**Among crystals of three elements, one with the right effective hole mass**

To find which of 12 crystals of three elements reaches an effective hole mass of 1.10 mₑ, to within 0.10 mₑ, the candidates go through optB88-vdW calculations in SIESTA one at a time.

Each candidate's band gap has been calculated before. The values are as follows.

| candidate | structure | band gap (eV) |
|---|---|---|
| GaBN2 | R3m | 3.0 |
| Al3BiSb2 | I-4m2 | 0.6 |
| MgGeO3 | C2/c | 2.6 |
| Ag3AuCl4 | P-43m | 0.9 |
| W3Te4S2 | P1 | 0.8 |
| GeSnO2 | Cmc2_1 | 1.5 |
| CaSO4 | Cmcm | 5.7 |
| Sc2Ge2S5 | P-3m1 | 1.1 |
| Al2InN3 | P-3m1 | 2.1 |
| B2PN | P-4m2 | 0.7 |
| Ca3SnI8 | P3m1 | 2.3 |
| Mg2ZnO3 | P-3m1 | 3.1 |

Within crystals of three elements, earlier results link a larger band gap to a larger effective hole mass in most cases. That link steers the choice.

First up is Sc2Ge2S5, which gives 0.48 mₑ. The value falls short, which calls for a larger band gap. Next comes Al2InN3, with 2.1 eV, and it yields 0.76 mₑ. The last two results, taken along a straight line, suggest a band gap of about 3.3 eV. Among the remaining candidates, Mg2ZnO3 with 3.1 eV lies closest. Its result is 1.13 mₑ. That is close enough to the target to end the search, after three runs, with this crystal.